# Tuning the Poisson's ratio of MgHgO2 (R-3m) by share of Mg replaced by Ca

This memo reports a search for the share of Mg replaced by Ca at which MgHgO2 (R-3m) has a Poisson's ratio of 0.3734, to within 0.0010. All runs use r2SCAN in the unnamed plane-wave code. Only the following settings can be checked: 0, 33.3, 66.7 and 100 %.

A first calculation at 100 % returns 0.3975. The first run used the setting at one end of the range, and its value came out too high. Only settings on one side remain, so 33.3 % is next. It gives 0.3761. Right direction, but short of the target. Going on to 0 % gives 0.3734. This lies within tolerance of the target of 0.3734, and the search ends after three runs.